Search for a target Debye temperature among crystals that contain cobalt

Calculations with EAM in LAMMPS are used to identify, among 12 crystals that contain cobalt, a crystal with a Debye temperature of 285.26 K, within 6.00 K. Candidates are taken one at a time.

Earlier calculations give the following values of volume per atom for the candidates.

```
candidate,structure,volume per atom (Å³)
CoPt,P4/mmm,12.88
CoNiPt2,P3m1,12.96
CoAg,NiAs type,14.30
Fe2Co3Cu2Pt7,P4mm,12.85
CoCu,Amm2,11.47
CoCuAg2,Pmm2,14.59
FeCo2Pt,P2/m,11.86
FeCo3Ni4,P2/m,11.06
CoNi5CuPt,I2_12_12_1,11.25
Fe6CoPt,P4/mmm,11.50
CoNiPdPt,P2/m,12.92
Co4Ag,C2,12.45
```

For crystals that contain cobalt, a larger volume per atom has in earlier results usually been accompanied by a lower Debye temperature. The next candidate was selected accordingly.

The search begins with Co4Ag, which gives 326.50 K. This result is too high, so a crystal with a larger volume per atom is taken next: CoNiPt2, with 12.96 Å³. It gives 277.70 K. A straight line through the last two results puts the target at a volume per atom of about 12.88 Å³. Of the remaining candidates, CoPt comes nearest, with 12.88 Å³, and gives 289.08 K. As the result lies within the tolerance, the search ended with this crystal.